My question here is simple: what pressure brings the maximum atomic spin moment of LaFe2BiO6 (R32) to 2.682 μB, give or take 0.010 μB? To find out, I ran RPBE calculations in SIESTA. Before these calculations, I had relaxed the crystal structures with PBEsol. Only the following settings could be computed: 0, 2.5, 5 and 7.5 GPa.

I started at 5 GPa and got 2.711 μB. Since the value is too high and one run cannot show the direction, I added a run at 0 GPa. It gives 2.875 μB. That made things worse, so the next run is at 7.5 GPa, on the opposite side. It gives 2.650 μB. Here the search comes up empty. The results for 5 GPa and 7.5 GPa, two neighbouring settings, lie on either side of the target of 2.682 μB, but both fall outside the tolerance. 5 GPa is the closer, giving 2.711 μB, and a straight line between the two reaches the target near 6.2 GPa.